The question was at which pressure the mean nearest-neighbour distance of NiSi2 (fluorite) came to 2.3148 Å, within 0.0030 Å. This was answered by r2SCAN calculations in VASP. We could run the calculations at 0, 4, 8, 12 and 16 GPa, and at no other settings.

The series began at 0 GPa, with a result of 2.3316 Å. Result too high. Because pressure usually brings the atoms closer together, the search moved to 8 GPa, which returned 2.2973 Å. A linear estimate placed the target at about 3.9 GPa. The run was made at 4 GPa instead, as the nearest possible setting, and gave 2.3135 Å. The search ended here, since the result was inside the tolerance. Total: three runs.